# Pressure needed for a chosen volume per atom in Ta2Se5 (Cmmm)

At which pressure does the volume per atom of Ta2Se5 (Cmmm) reach 27.82 Å³, within 0.05 Å³? We answer this with PBE calculations in VASP 6.6.1. The available settings are 0, 0.5, 1, 1.5 and 2 GPa. No other settings can be run.

At 0 GPa, the first run gives 28.77 Å³. Because pressure lowers the volume per atom, a result that is too high calls for a move toward 0.5 GPa. That run gives 28.53 Å³.

The linear estimate is about 1.98 GPa. We use 2 GPa, the nearest setting, and obtain 27.82 Å³. The result meets the tolerance. We stop here.